The strain along [010] under uniaxial stress is to be found at which CrB (Cmcm) has a maximum zone-centre phonon frequency without LO shift of 827.6 cm⁻¹, within 0.6 cm⁻¹. Calculations are done with PET-OMat-S in UPET. Calculations are possible at -2, -1, 0, +1 and +2 % and at no other setting.

The search begins at +1 %, which gives 822.9 cm⁻¹. The value is too low, and the direction to go is not yet clear. A second run at +2 % gives 827.5 cm⁻¹. With this, the target of 827.6 cm⁻¹ is matched within the tolerance. The search ends here.